We want to find, among 15 crystals that contain magnesium, one with a formation energy of -0.6760 eV/atom give or take 0.0700 eV/atom. Each candidate is calculated in turn using SIESTA 5.4.2 with PBE+D3(BJ). The table below lists the mean nearest-neighbour distance of each candidate, taken from earlier calculations.

| candidate | structure | mean nearest-neighbour distance (Å) |
|---|---|---|
| MgZn3Te4 | Pmm2 | 2.6854 |
| Mg2Zn2Cd2S5O | Cm | 2.3027 |
| Mg4H5F3 | Imm2 | 1.9460 |
| MgSnN2 | R3m | 2.0657 |
| MgZnO2 | R3m | 1.9843 |
| Mg3Zn2Se5 | Immm | 2.6625 |
| Mg2Zn3SnSe3S3 | P31m | 2.4475 |
| MgSnO2 | P2_1/m | 2.0617 |
| MgZn3Se4 | Pmm2 | 2.4886 |
| MgZnGe2O6 | R3 | 1.9261 |
| Mg6Te4SeS | C222 | 2.6473 |
| MgGeO3 | R32 | 1.9552 |
| MgZnO2 | Ima2 | 1.9622 |
| Mg2SbCl | R3m | 2.6833 |
| Mg2Hg2Te3Se | Pm | 2.6886 |

In earlier results for crystals that contain magnesium, the formation energy was mostly higher where the mean nearest-neighbour distance was larger. We use that to pick the next candidate.

First up is MgGeO3. The calculation gives a formation energy of -2.1438 eV/atom.

Too low, so we pick a candidate with a larger mean nearest-neighbour distance. Mg2SbCl has 2.6833 Å and gives -0.7229 eV/atom.

This is the crystal we were looking for, and the search ends here.